Finding the strain along [0001] under uniaxial stress that gives SnC (P6_3mc) the wanted volume per atom

The task is to find out at which strain along [0001] under uniaxial stress the volume per atom of SnC (P6_3mc) equals 16.717 Å³, within 0.020 Å³, using calculations with PBE in the unnamed plane-wave code. For this question, the runs are limited to -1.2, 0, +1.2 and +2.4 %. Other settings cannot be computed here.

Our first run is at 0 %. It gives 16.440 Å³. The current result is too low. We can use what we know, namely that stretching a crystal usually gives it more volume, to pick +1.2 % as the next setting. It gives 16.582 Å³. Following a straight line through the last two runs, the target should be at about +2.3 %. So we try +2.4 %, the nearest available setting, and get 16.729 Å³. We have hit the target of 16.717 Å³ closely enough, so no more runs are needed. In total the search took three runs.